**Finding a crystal with a chosen Young's modulus among crystals that contain tantalum**

In this example we had 12 crystals that contain tantalum and wanted to find one with a Young's modulus of 527 GPa, within 20 GPa. We calculated the Young's modulus with PBEsol in Quantum ESPRESSO 7.5, one candidate at a time.

We began by looking up the volume per atom of each candidate, which earlier calculations had already provided. These values are collected here.

| candidate | volume per atom (Å³) |
|---|---|
| Ta3VC4 (Cmmm) | 10.46 |
| TaMo3 (Cmmm) | 15.85 |
| K2TaNbO6 (Fm-3m) | 12.61 |
| HfTaC2 (P-3m1) | 12.19 |
| TaMo (Cmmm) | 16.31 |
| TaSiAs (P4/nmm) | 15.84 |
| TaGaCu2 (Heusler) | 13.60 |
| Ta2NbCN2 (P-6m2) | 10.82 |
| TaNbRuW (F-43m) | 15.81 |
| YTaO4 (I4_1/amd) | 14.45 |
| Li2TaNbO6 (R-3) | 10.55 |
| Hf3TaC4 (Pm-3m) | 11.85 |

Among crystals that contain tantalum, a larger volume per atom had mostly gone together with a lower Young's modulus in earlier results. This pattern helped us decide which candidate to try.

We started with TaNbRuW. Its Young's modulus was 315 GPa.

Since the value was too low, the next candidate needed a smaller volume per atom. We took K2TaNbO6 (12.61 Å³), which gave 309 GPa.

With K2TaNbO6 the value went the wrong way, even though the rule of thumb said otherwise. The volume per atom was clearly not the only factor. We kept searching. We were below the target. Following the rule of thumb, we tried Ta3VC4, whose volume per atom of 10.46 Å³ is smaller. The result was 558 GPa.

Using a linear estimate from the last two results, we expected the target at a volume per atom of about 10.73 Å³. Among the remaining candidates, Ta2NbCN2 was nearest, at 10.82 Å³. It gave 538 GPa.

Since this matched the target of 527 GPa closely enough, we had found the crystal we wanted.